At which share of Mg replaced by Zn does the lattice parameter b of MgSiN2 (Pna2_1) come to 6.351 Å, within 0.010 Å? I tried to answer this with PBEsol calculations in the unnamed code. Only the following settings could be computed: 0, 25, 50, 75 and 100 %.

I started at 75 % and got 6.290 Å. The result is too low, and I do not yet know which way to turn. At 50 %, I get 6.349 Å. This falls within the tolerance, and I stopped there.